The question here is at which share of S replaced by Te the density of Cd3SeS2 (Cm) reaches 5.213 g/cm³, within 0.030 g/cm³. Calculations with r2SCAN in VASP are used to answer it. Runs are possible at 0, 25, 50, 75 and 100 % and at no other setting.

A first run at 75 % gives 5.514 g/cm³.

The result is too high. To see which way to move, a second run is made at 100 %, giving 5.617 g/cm³.

From the last two runs, a linear estimate places the target near 2 %. The run at 0 %, the nearest available setting, gives 5.001 g/cm³.

A linear estimate from the last two runs puts the target at about 34 %. We run the nearest available setting, 25 %, and get 5.204 g/cm³.

With this result inside the tolerance, the search for 5.213 g/cm³ is complete after four runs.